## Reaching a wanted mean nearest-neighbour distance in YSc6InN8 (C2/m) by adjusting the pressure

For YSc6InN8 (C2/m), we look for the pressure that brings the mean nearest-neighbour distance to 2.2386 Å, allowing a deviation of 0.0020 Å, and we do so by running PBE calculations in Quantum ESPRESSO 7.5. We should keep in mind that runs are possible only at 0, 3, 6, 9 and 12 GPa.

Our first run is made at 0 GPa and returns 2.2495 Å. To correct a value that is too high, we use the fact that pressure usually brings the atoms closer together. It points to 6 GPa as the next setting, for which we find 2.2283 Å. A straight line through the last two runs reaches the target at about 3.1 GPa. The nearest available setting is 3 GPa, which gives 2.2386 Å. Since this is within the tolerance of the target, the search ends at this point.